Which of 12 crystals of two elements has an effective hole mass of 0.42 mₑ, within 0.03 mₑ? The effective hole mass is calculated for one candidate at a time with AM05 in Elk 10.4.9. Structural relaxation had been carried out earlier with PBEsol.

The table below lists the band gap for each candidate, taken from earlier calculations.

| candidate | structure | band gap (eV) |
|---|---|---|
| TiO2 | fluorite | 1.078 |
| TlI | rock salt | 1.887 |
| ZrO2 | fluorite | 3.328 |
| AlAs | wurtzite | 1.684 |
| KH | rock salt | 3.373 |
| Si2Ge | P-3m1 | 0.508 |
| Si3Ge | P3m1 | 0.334 |
| ZnSe | P6_3mc | 1.368 |
| RbH | rock salt | 2.840 |
| BAs | zinc blende | 1.120 |
| ZnS | P6_3mc | 2.242 |
| TlCl | rock salt | 2.224 |

The choice is guided by earlier results for crystals of two elements, in which a larger band gap is mostly accompanied by a larger effective hole mass.

For BAs, the first candidate, the effective hole mass comes out at 0.23 mₑ. The value lies below the target, so AlAs, whose band gap of 1.684 eV is larger, is calculated next, giving 0.30 mₑ. The straight line through the two most recent results meets the target at a band gap of about 2.651 eV. Nearest of the rest is RbH, at 2.840 eV, with a result of 0.84 mₑ. Linear estimation from the last two results points to a band gap near 1.941 eV. TlI, whose band gap is 1.887 eV, is the closest left, and it gives 0.31 mₑ. A linear estimate from the last two results places the target near a band gap of 2.085 eV. The closest remaining candidate is TlCl, at 2.224 eV, which yields 0.42 mₑ. As the value meets the target of 0.42 mₑ within the tolerance, the search ends with this crystal.